Calculations with optB88-vdW in VASP 6.6.1 serve to find the biaxial strain in the (0001) plane that brings the minimum direct gap of Ga2SeS (P3m1) to 1.03 eV, to within 0.04 eV. Geometries come from a separate, earlier relaxation with PBE+D3(BJ). Calculations are available only at -4.5, -3, -1.5 and 0 %, so the answer must be chosen from these settings.

A first calculation at -3 % yields 1.72 eV.

The value is too high so far, and the direction of change is not yet known, so -4.5 % is tried next. The result is 1.93 eV.

With the previous step leading away from the target, a run on the opposite side at 0 % gives 1.03 eV.

This meets the target of 1.03 eV within the tolerance, and no further runs are needed.